The task is to find the biaxial strain in the (0001) plane at which the maximum zone-centre phonon frequency without LO shift of ZrMoS4 (P-6m2) reaches 431 cm⁻¹, within 1 cm⁻¹. Calculations with PBE+D3(BJ) in VASP answer it. Settings are fixed in advance. They are -2.4, -1.6, -0.8 and 0 %, and runs are possible at these only.

At 0 %, the first calculation gives 426 cm⁻¹. The first run used the setting at one end of the range. Its value was too low. Only settings on one side remain. The next run uses -1.6 %. It gives 436 cm⁻¹. A straight line through the last two runs reaches the target at about -0.80 %. The nearest available setting is -0.8 %. It gives 431 cm⁻¹. This lies within the tolerance. The search took three runs.